**Locating a target density for Li2NbBiO6 (R-3) by varying the pressure**

We seek the pressure at which Li2NbBiO6 (R-3) attains a density of 6.11 g/cm³, within 0.02 g/cm³, using PET-OMat-S calculations in UPET 0.3.1. Calculations are, however, available only at 0, 2, 4, 6 and 8 GPa, so the answer must be drawn from these settings alone.

The calculation at 0 GPa returns 5.83 g/cm³. Because pressure raises the density, a value that is too low indicates which side of the range to explore. The next run, at 2 GPa, yields 5.93 g/cm³. On a linear estimate, the target should be met at approximately 5.6 GPa. The closest setting on offer is 6 GPa, and there the result is 6.11 g/cm³. This agrees with the target of 6.11 g/cm³ to within the tolerance, and the search ends after three runs.

The table that follows sets out all of these runs in the sequence in which they were performed.

```
pressure (GPa),density (g/cm³)
0,5.83
2,5.93
6,6.11
```